Which of the 12 crystals that contain selenium has a density of 4.272 g/cm³, within 0.100 g/cm³, is found by calculating candidates in turn with PET-OMat-S+D3(BJ) in UPET.

For each candidate, the mean atomic mass is already available:

```
candidate     structure  mean atomic mass (u)
Ga4SeS3            P3m1                    57
Mg3Se2S           P-6m2                    44
YAgTeSe             R3m                   101
Hf3Se2S4           C2/m                    91
InBi2SbTeSe5         Cm                   118
Ga3InSe4             Cm                    80
Na4Ag4Te2SeS       I4mm                    74
Sn3Se4S2             R3                    82
ZnAl4CdSe8           C2                    66
Bi2Te2Se           R-3m                   150
Na4Se5S              Cm                    52
ZnCd4HgSe5S          P1                    95
```

Among crystals that contain selenium, a higher mean atomic mass has mostly gone with a higher density in earlier results. The search uses this as a guide.

The search begins with ZnCd4HgSe5S, which gives 5.823 g/cm³. Too high. Next is a crystal with a lower mean atomic mass, namely Ga4SeS3 (57 u), which gives 4.239 g/cm³. This is the crystal that was looked for. The search took two runs.